This workflow looks for the biaxial strain in the (11-20) plane that brings the mean nearest-neighbour distance of Li16Nb2N8O (R-3) to 2.0196 Å, with a tolerance of 0.0010 Å. The calculations use PET-OMat-S in UPET 0.3.1. Only the settings -1.5, -0.75, 0, +0.75 and +1.5 % can be computed.

The search starts at -0.75 %, where the result is 2.0071 Å. A result that is too low can be corrected with a known relation, namely that stretching a crystal usually moves its atoms apart. Following it, the search continues at 0 %, which gives 2.0131 Å. From the last two runs, a linear estimate puts the target at about +0.81 %. The run is made at +0.75 %, the nearest available setting, and gives 2.0172 Å. A straight line through the last two runs reaches the target at about +1.19 %. The nearest available setting is +1.5 %, which gives 2.0200 Å. This value matches 2.0196 Å within the tolerance, which ends the search.